To identify a crystal with an estimated Vickers hardness of 5.20 GPa (tolerance 0.30 GPa) among 10 crystals of four elements, MACE-MPA-0+D3(BJ) calculations were run in MACE 0.3.16 for one candidate at a time. The mean nearest-neighbour distance of each candidate, known from earlier calculations, is listed below.

| candidate | structure | mean nearest-neighbour distance (Å) |
|---|---|---|
| AlGa2In3N6 | P1 | 1.9750 |
| AlGa5SbAs5 | P2 | 2.4713 |
| AlGaIn3As5 | R3m | 2.5294 |
| Al3BP2N2 | P-4m2 | 1.9455 |
| SiGe2Sn3N8 | Pm | 1.8645 |
| Ga2InSb2As | Cm | 2.5721 |
| Ga4Sb2AsP | Pm | 2.4611 |
| Si3Ge2SnN8 | Pm | 1.7755 |
| GaIn3As3P | Amm2 | 2.5462 |
| Al2GaBSb4 | Pm | 2.4770 |

The choice was guided by earlier results for crystals of four elements, in which a larger mean nearest-neighbour distance mostly went with a lower estimated Vickers hardness.

The search began with AlGa2In3N6, which gave 10.32 GPa. The value was above the target. A crystal with a larger mean nearest-neighbour distance, Al2GaBSb4 at 2.4770 Å, was calculated next and yielded 4.08 GPa. From the last two results, a straight line indicated a mean nearest-neighbour distance of about 2.3869 Å. Of the crystals not yet calculated, Ga4Sb2AsP (2.4611 Å) was closest and gave 5.14 GPa. With this result, the crystal that was looked for had been found.